At what share of Nb replaced by Ti is the density of Nb3Al8 (C2/m) equal to 3.77 g/cm³, within 0.06 g/cm³? We answer with PET-OMat-S runs in UPET. We may compute the crystal at 0, 33.3, 66.7 and 100 % and at no other setting.

At 0 %, the first run gives 4.60 g/cm³. Result of the first run: too high, at the end of the range. Hence the search continues on the one remaining side, with 66.7 %, which gives 3.79 g/cm³. The result meets the target 3.77 g/cm³ within the tolerance, so no further run is needed.